Locating the pressure at which ZrSi2GeO8 (P3) attains a given minimum direct gap

The aim here is to find the pressure for which ZrSi2GeO8 (P3) has a minimum direct gap of 4.55 eV, within 0.01 eV, using PBE calculations in GPAW 26.7.0. Runs are limited to 0, 2, 4 and 8 GPa, and no intermediate settings are available.

We begin at 0 GPa, which gives 4.33 eV. At the extreme setting used first, the value was too low. Settings on one side are therefore the only ones left, and 4 GPa was tried next. It gave 4.55 eV. This agrees with the target of 4.55 eV within the tolerance, and the search ends after two runs.